Target formation energy in crystals of space group I-42m that contain selenium

This search looks for a formation energy of -0.602 eV/atom, within 0.010 eV/atom, among 10 crystals of space group I-42m that contain selenium. Each candidate is calculated in turn, using PBE in Quantum ESPRESSO 7.5. Known mean atomic mass of each candidate:

| candidate | mean atomic mass (u) |
|---|---|
| In2CdSe4 | 94.0 |
| Mg4TeSe2S | 51.9 |
| CaIn2Se4 | 83.7 |
| Zn2InAuSe4 | 94.8 |
| Zn4TeSe2S | 72.4 |
| Zn2InAgSe4 | 83.7 |
| LiZn2InSe4 | 71.1 |
| Li3PSe4 | 46.0 |
| ZnIn2Se4 | 87.3 |
| Zn2InCuSe4 | 78.1 |

Among crystals of space group I-42m that contain selenium, a higher mean atomic mass mostly goes with a higher formation energy. Earlier results show this, and the search uses it.

First we calculate Zn2InAuSe4. The formation energy is -0.489 eV/atom. Above the target, so we move to a lower mean atomic mass. CaIn2Se4 has 83.7 u and gives -0.882 eV/atom. A linear estimate from the last two results gives a mean atomic mass of about 91.6 u. The closest remaining candidate is In2CdSe4, at 94.0 u. The result is -0.577 eV/atom. The result is above the target. Next is ZnIn2Se4, whose mean atomic mass is lower, at 87.3 u. It gives -0.597 eV/atom. This is the one that was looked for. The search stops after four runs.